This section looks for one among 13 crystals that contain chlorine with a maximum zone-centre phonon frequency without LO shift of 451 cm⁻¹, within 10 cm⁻¹. Candidates are calculated one at a time with PBE+D3(BJ) in VASP 6.6.1. For each candidate, the volume per atom is already known from earlier calculations. The following table gives these values.

```
candidate  structure  volume per atom (Å³)
TaPbPCl         P3m1                  22.5
Cd2BrCl3        P3m1                  25.9
LiInNCl          R3m                  15.4
Sc2Te2ICl       P3m1                  29.6
SnPbCl6           R3                  29.4
SbI3Cl8          P-1                  31.8
ZnCl2       P4_2/nmc                  24.1
TiZnCl2O2       Pmm2                  16.7
AlClO           Pmmn                  14.9
Mg2AsCl          R3m                  25.5
GaSbI3Cl3         P3                  33.0
MgCl2           Pmma                  22.7
Hg2AsCl          R3m                  30.5
```

Earlier work on crystals that contain chlorine gives a rule. A larger volume per atom mostly means a lower maximum zone-centre phonon frequency without LO shift. The search follows this rule.

The search starts with Cd2BrCl3. It gives 229 cm⁻¹. The value is too low. So the search moves to a smaller volume per atom. The next candidate is TiZnCl2O2 (16.7 Å³), which gives 535 cm⁻¹. Since this is too high, MgCl2 is chosen next. Its volume per atom, 22.7 Å³, is larger. It gives 451 cm⁻¹. That matches the target. No further crystal needs to be checked.